Here the question was which of 11 crystals of space group P2/c reaches a density of 7.58 g/cm³, to within 0.10 g/cm³. The candidates were done one after another with PBE in Quantum ESPRESSO 7.5. The table below gives the mean atomic mass of each candidate, which was known in advance.

```
candidate,mean atomic mass (u)
PtWO4,73.82
VInO4,38.29
YTaO4,55.64
LuNbO4,55.31
HfSnO4,60.20
ScTaO4,48.32
ZrSiO4,30.55
ZnWO4,52.20
LuTaO4,69.99
LaTaO4,63.98
NiWO4,51.09
```

For crystals of space group P2/c, earlier results suggest a trend: the mean atomic mass and the density tend to rise together, so those with a higher mean atomic mass mostly have a higher density. This guides which one to pick. For the first run I took ScTaO4, and the result is 6.73 g/cm³. Since the value falls short, the next candidate is YTaO4, whose mean atomic mass of 55.64 u is higher. The result is 7.35 g/cm³. From a linear estimate based on the last two results, a mean atomic mass of about 58.36 u is needed. Among the remaining crystals HfSnO4, at 60.20 u, is nearest to that. It gives 6.99 g/cm³. The result for HfSnO4 moved away from the target, against the rule of thumb, so the mean atomic mass is not all that counts. The search goes on. Since the value falls short, the next candidate is LaTaO4, whose mean atomic mass of 63.98 u is higher. The result is 7.59 g/cm³. That is close enough to 7.58 g/cm³, so the search stops with this crystal.